Which of 9 crystals that contain gallium has a minimum direct gap of 5.4 eV, within 0.1 eV? The minimum direct gap is calculated with PBE0@PBE in GPAW 26.7.0, one candidate at a time. All calculations used structures relaxed beforehand with PBE.

The mean atomic mass of each candidate is already known and listed below.

| candidate | structure | mean atomic mass (u) |
|---|---|---|
| GaAlP2 | Cm | 39.66 |
| AlGaSnO5 | P2/m | 36.93 |
| GaAlN2 | Pmn2_1 | 31.18 |
| AlGaInAs3 | Imm2 | 72.72 |
| AlGa2InO6 | R3 | 37.72 |
| Al3Ga5O12 | P1 | 31.08 |
| AlGa2P2N | Cm | 40.40 |
| GaAlN2 | P-6m2 | 31.18 |
| GaP | wurtzite | 50.35 |

Earlier results for crystals that contain gallium show that those with a higher mean atomic mass mostly have a smaller minimum direct gap. This guides the choice of candidates.

1. We start with AlGaInAs3: 1.6 eV.
2. Too low. Next is AlGa2InO6, whose mean atomic mass is lower at 37.72 u. Result: 4.9 eV.
3. To bring the value up, GaAlN2 (Pmn2_1) is chosen for its lower mean atomic mass of 31.18 u. It yields 4.7 eV.
4. The result for GaAlN2 (Pmn2_1) departs from the expected trend, which shows that the mean atomic mass is only a rough guide. The search proceeds. To bring the value up, Al3Ga5O12 is chosen for its lower mean atomic mass of 31.08 u. It yields 5.4 eV.

With this result the crystal in question is found, after four runs.